# Selecting from point defects in crystals that contain cadmium by maximum gap near the Fermi level

Target: a maximum gap near the Fermi level of 0.597 eV ± 0.080 eV, sought among 14 point defects in crystals that contain cadmium. Each candidate is a separate PBEsol calculation in VASP. The table below lists the distance to the site's neighbours of each candidate, taken from earlier calculations.

| candidate | crystal structure | defect | mean distance to neighbours (Å) |
|---|---|---|---|
| ZnCd2Se3 | P3m1 | Al-doped, cell of 36 atoms | 2.47 |
| Cd2HgS3 | P3m1 | In-doped, cell of 36 atoms | 2.50 |
| MgCdO2 | P-4m2 | In-doped, cell of 32 atoms | 2.09 |
| ZnCd3Se2S2 | R3m | 12.5% Cl | 2.74 |
| K4CdAs2 | R-3m | Sr-doped, cell of 28 atoms | 3.68 |
| Be3CdSe3S | R3m | N-doped, cell of 32 atoms | 1.66 |
| Cd3HgSeS3 | P3m1 | 8.33% In | 2.59 |
| Mg3CdO4 | P4/mmm | Fe-doped, −2% biaxial strain in the (001) plane, cell of 32 atoms | 2.21 |
| Zn3CdSeS3 | P3m1 | Al-doped, +3% biaxial strain in the (0001) plane, cell of 32 atoms | 2.34 |
| ZnCd2Te3 | I-4m2 | Mn-doped, cell of 30 atoms | 2.69 |
| MgIn4CdO8 | F-43m | 6.25% F | 2.37 |
| MgZn2CdO4 | Pm | B-doped, cell of 32 atoms | 1.53 |
| Sc2CdO4 | R3m | Zn-doped, cell of 28 atoms | 2.02 |
| Cd4Te3Se | Amm2 | 12.5% Ga | 2.72 |

Earlier work on point defects in crystals that contain cadmium suggests that their distances to the site's neighbours and maximum gaps near the Fermi level mostly move in opposite directions, a larger distance to the site's neighbours going with a smaller maximum gap near the Fermi level. That guided the selection here.

Starting with MgIn4CdO8 with 6.25% F, the calculated maximum gap near the Fermi level is 1.095 eV.

As the result exceeds the target, the next candidate has a larger distance to the site's neighbours. Mn-doped ZnCd2Te3 (2.69 Å) yields 0.707 eV.

Draw a straight line through the last two results. It reaches the target near a distance to the site's neighbours of 2.78 Å. The closest remaining candidate is ZnCd3Se2S2 with 12.5% Cl (2.74 Å), and it gives 0.587 eV.

This crystal meets the target within the tolerance, and the search finished after three runs.